### Screening crystals that contain selenium by volume per atom

Our target is a volume per atom of 27.86 Å³, within 0.20 Å³, among 15 crystals that contain selenium. The volume per atom is calculated one crystal at a time with MACE-MPA-0 in MACE 0.3.16. Here are the candidates with their known mean atomic mass:

```
candidate    structure  mean atomic mass (u)
GaTlSe2         I4/mcm                 108.0
GaInAg2Se4        Ama2                  89.5
Sn2Se3S           R-3m                  84.4
Mg3Hg5SeS7        P3m1                  86.2
ScInSeS2          P2/m                  60.6
LiTa2AgSe6          R3                  95.1
CuGeBiSe           R3m                 106.0
Sn4PbSe5        I4/mmm                 107.7
LaTaSe4         Cmc2_1                 106.0
MgPbSe2           R-3m                  97.4
Sn4SeS3           Cmmm                  81.2
Ge4TeSeS2        I-4m2                  70.2
MgAu2SiSe3S         Cm                  89.4
HfTi3Se8         I-42m                  79.5
Sc2Ge2Te4Se         Cm                  91.6
```

We can use a trend from earlier results. For crystals that contain selenium, the volume per atom is mostly larger where the mean atomic mass is higher.

Starting with HfTi3Se8, we get 22.34 Å³. The value is too low. Going to a higher mean atomic mass, the next candidate is GaTlSe2 at 108.0 u, giving 28.00 Å³. Close enough to 27.86 Å³. This crystal is the one we were after.